For YGe2SbTe5 (P3m1), the pressure giving an effective hole mass of 0.17 mₑ, within 0.01 mₑ, is located through PBE calculations in GPAW. Crystal structures were relaxed beforehand with rev-vdW-DF2. Calculations can be set up at 0, 1, 2 and 4 GPa and at no other settings.

A first calculation at 2 GPa yields 0.11 mₑ. The first value was too low. A run at 4 GPa, made to find the direction, gives 0.07 mₑ. From a straight line through the last two points, the target lies near −1.0 GPa. At 0 GPa, the nearest setting, the result is 0.17 mₑ. The target is met within the tolerance, which ends the search.

Below, the runs appear in the order in which they were made, with their results.

| pressure (GPa) | hole mass (mₑ) |
|---|---|
| 2 | 0.11 |
| 4 | 0.07 |
| 0 | 0.17 |